Using PBE in the unnamed plane-wave code, candidates from 12 crystals of three elements are calculated one after another until one has a volume per atom of 12.93 Å³, within 0.80 Å³. Known mean atomic masses of the candidates:

| candidate | structure | mean atomic mass (u) |
|---|---|---|
| Mn3GeN | Pm-3m | 50 |
| ZnSnN2 | P6/mmm | 53 |
| La2HfO2 | P-3m1 | 98 |
| Al3BN2 | Cmmm | 20 |
| Ce3HfO8 | Pm-3m | 61 |
| Ca3MgN2 | R32 | 29 |
| In3SbTe2 | P-3m1 | 120 |
| Zn4As3O | R-3m | 63 |
| ZnSi3N | P-6m2 | 33 |
| Ge2Bi2S | P-3m1 | 119 |
| ZnBe2Te5 | P3m1 | 90 |
| Co3NiSi4 | R3 | 43 |

Among crystals of three elements, a higher mean atomic mass has mostly gone with a larger volume per atom in earlier results, and the choice follows this. ZnBe2Te5 is run first and yields 27.10 Å³. The result exceeds the target, so the search moves to a lower mean atomic mass: Ca3MgN2 (29 u) yields 19.76 Å³. Above the target. A lower mean atomic mass is tried with Al3BN2 (20 u), which gives 12.84 Å³. With this result the search is complete: this crystal meets 12.93 Å³.